The task is to find which of 17 crystals of the Cu3Au type has an elastic constant C11 of 189.33 GPa, within 5.00 GPa. Single-candidate runs with LDA in VASP are used.

For each candidate, the formation energy from earlier calculations is as follows.

```
candidate  formation energy (eV/atom)
TiZn3                           -0.22
LaGe3                           -0.51
LiFe3                            0.23
Ag3Sn                           -0.02
YSn3                            -0.53
Ag3Au                           -0.05
LaSn3                           -0.65
InAg3                           -0.06
Fe3Au                            0.18
VZn3                            -0.08
Ti3Hg                           -0.15
HfZn3                           -0.21
Al3Rh                           -0.50
Al3Cu                           -0.04
ZnFe3                            0.04
NbZn3                           -0.19
Fe3Ag                            0.39
```

In earlier results for crystals of the Cu3Au type, formation energy and elastic constant C11 mostly rise together, with a higher formation energy corresponding to a higher elastic constant C11. Candidates are chosen accordingly.

The search begins with HfZn3, for which the calculated elastic constant C11 is 161.45 GPa. Below target, so the next choice is Al3Cu, with a higher formation energy of -0.04 eV/atom. It yields 185.95 GPa. With a deviation from 189.33 GPa inside the tolerance, this crystal is the one sought.